Using PBE+D3(BJ) in CP2K, I searched for the biaxial strain in the (0001) plane at which AlGa6As4N3 (R3m) has a volume per atom of 18.12 Å³, with a tolerance of 0.04 Å³. Because the available runs cover just -1, 0, +1 and +2 %, the question can only be answered to the resolution of these settings.

I started at -1 %, which gives 17.61 Å³. It is known that stretching a crystal usually gives it more volume. As the result up to this point was too low, this pointed towards +1 %, which gave 18.14 Å³. As this falls within the tolerance, no further runs were needed. An interpolation between the runs suggests that exactly 18.12 Å³ corresponds to about +0.92 %.